**Screening crystals that contain lithium for a target mean nearest-neighbour distance**

We look among 11 crystals that contain lithium for one with a mean nearest-neighbour distance of 2.13 Å, within 0.03 Å. The mean nearest-neighbour distance is calculated for one candidate at a time, with MACE-MPA-0 in MACE. Below, each candidate appears with its known mean atomic mass.

| candidate | mean atomic mass (u) |
|---|---|
| Na3LiBr4 (P-43m) | 49 |
| LiPt8 (I4/mmm) | 174 |
| Li6Br3N (P-3m1) | 30 |
| LiPO2 (R-3m) | 17 |
| Li6FeCl8 (Fm-3m) | 25 |
| LiAuTe (Fddd) | 111 |
| Li2TiO3 (Immm) | 18 |
| LiCu2P2 (I4/mmm) | 39 |
| LiPN2 (I-42d) | 16 |
| LiIn2Cu3 (P-3m1) | 71 |
| LiAl2FeNi2 (Pm) | 39 |

In earlier results for crystals that contain lithium, a larger mean nearest-neighbour distance mostly comes with a higher mean atomic mass. Candidates are chosen with this in mind. The first candidate is LiIn2Cu3. Its mean nearest-neighbour distance comes out at 2.56 Å. Since the value is too high, we try LiPN2. Its mean atomic mass of 16 u is lower. The result is 1.77 Å. Since the value is too low, we try Na3LiBr4. Its mean atomic mass of 49 u is higher. The result is 2.70 Å. A straight line through the last two results puts the target at a mean atomic mass of about 29 u. Of the remaining candidates, Li6Br3N comes nearest, at 30 u. It gives 2.37 Å. By a straight line through the last two points, the target lies near a mean atomic mass of 16 u. We take LiPO2, with 17 u, and obtain 2.12 Å. This is the crystal sought. In total, five runs were made.